**Finding the right biaxial strain in the (001) plane for a chosen volume per atom in TaIrS4 (Pmn2_1)**

We look for the biaxial strain in the (001) plane that gives TaIrS4 (Pmn2_1) a volume per atom of 19.44 Å³, within 0.03 Å³. Each run is a PET-MAD-S 1.6+D3(BJ) calculation in UPET. Runs were possible at a fixed set of settings only. These were -0.8, 0, +0.8 and +1.6 %.

At +1.6 %, the calculation gives 19.88 Å³.

The current value is too high. Here the physics helps, since stretching a crystal usually gives it more volume. The next setting is therefore 0 %. It gives 19.44 Å³. That is within the tolerance, and the search ends.